Adjustment of biaxial strain in the (0001) plane to set the mean nearest-neighbour distance of ZrHfN2 (P-6m2)

Target: a mean nearest-neighbour distance of 2.227 Å for ZrHfN2 (P-6m2), to within 0.001 Å. Variable: biaxial strain in the (0001) plane. Calculations: PBEsol, VASP. Calculations are available only at -3, -2, -1 and 0 %.

Run 1: 0 %, result 2.256 Å.

It is known that stretching a crystal usually moves its atoms apart. As the value so far is too high, the search continued with −2 %. The result was 2.236 Å.

A straight line through the last two runs reaches the target at about −2.9 %. The nearest available setting is −3 %, which gives 2.226 Å.

The deviation from the target 2.227 Å is within the tolerance, so the search stops here.